For ZrHf2TeS5 (single layer), the share of S replaced by Se is varied until the mean nearest-neighbour distance equals 2.621 Å within 0.003 Å. Each run is a PBE calculation in VASP. Runs are available only at the following settings: 0, 40, 60, 80 and 100 %.

The search starts at 0 %, which gives 2.579 Å. Result of the first run, made at an extreme setting: too low. This leaves settings on one side only. 60 % is run next and gives 2.626 Å. Results at 0 % and 60 % bracket the target. The next run is at 40 %, which lies between them, and gives 2.613 Å. The results for the adjacent settings 40 % and 60 % enclose 2.621 Å, yet each lies outside the tolerance. The closest result belongs to 60 % and amounts to 2.626 Å. Joining the two results by a straight line gives an estimate of about 52 % for the target.

The table below lists every run described above, in order of execution.

| share replaced (%) | mean nearest-neighbour distance (Å) |
|---|---|
| 0 | 2.579 |
| 60 | 2.626 |
| 40 | 2.613 |